## Picking a crystal with a given ionisation energy from films that contain oxygen

Which of these 12 films that contain oxygen reaches an ionisation energy of 6.762 eV (within 0.100 eV)? We check one candidate after another with LDA calculations in SIESTA 5.4.2. The structures used here come from an earlier relaxation with r2SCAN. We start from the band gap of the candidates, which earlier calculations have already provided.

<table>
<tr><th>candidate</th><th>crystal structure</th><th>film</th><th>band gap (eV)</th></tr>
<tr><td>YNbO4(001)</td><td>P2/c</td><td>5.3 Å</td><td>3.981</td></tr>
<tr><td>LiNbO3(001)</td><td>C2/c</td><td>19.6 Å</td><td>2.630</td></tr>
<tr><td>InGaZnO4(11-20)</td><td>R3m</td><td>8.2 Å</td><td>1.456</td></tr>
<tr><td>SiO2(100)</td><td>rutile</td><td>4.2 Å</td><td>4.681</td></tr>
<tr><td>ScInCu2O4(11-20)</td><td>P-3m1</td><td>6.5 Å</td><td>0.698</td></tr>
<tr><td>Au2O3(010)</td><td>Fdd2</td><td>9.6 Å</td><td>0.202</td></tr>
<tr><td>Ca4Bi2O(100)</td><td>I4/mmm</td><td>4.7 Å</td><td>1.060</td></tr>
<tr><td>KTcO4(001)</td><td>I4_1/a</td><td>12.6 Å</td><td>3.353</td></tr>
<tr><td>ZrO2(101)</td><td>P4_2/nmc</td><td>5.9 Å</td><td>3.431</td></tr>
<tr><td>YAuO2(10-10)</td><td>P6_3/mmc</td><td>12.2 Å</td><td>2.654</td></tr>
<tr><td>GeO2(101)</td><td>rutile</td><td>9.7 Å</td><td>1.402</td></tr>
<tr><td>CaLi2SiO4(100)</td><td>I-42m</td><td>7.6 Å</td><td>3.547</td></tr>
</table>

Among films that contain oxygen, a larger band gap has mostly gone together with a higher ionisation energy in earlier results, which helps guide the choice here.

1. Starting with InGaZnO4(11-20), we get 6.371 eV.
2. That is too low, so we pick a crystal with a larger band gap next: LiNbO3(001), whose band gap is 2.630 eV. It gives 6.208 eV.
3. For LiNbO3(001), the value went the wrong way despite the rule of thumb. Clearly the band gap does not tell the whole story, but we keep going. Since that falls short, we go for a larger band gap. ZrO2(101), with a band gap of 3.431 eV, gives 6.750 eV.

This is close enough to the target of 6.762 eV, so the search ends with this crystal after three runs.